The question is at which biaxial strain in the (10-10) plane the volume per atom of SiC (P3m1) reaches 9.841 Å³, within 0.050 Å³. I answer it with PET-OMAD-S calculations in UPET. My calculations are restricted to the settings -3, -1.5, 0, +1.5 and +3 %, so I cannot evaluate any value in between.

Run 1 is at 0 %. It gives 10.351 Å³.

The last run left the value too high. Given that stretching a crystal usually gives it more volume, the next setting should be -3 %. With it I get 9.851 Å³. This is within the tolerance, so I stop here.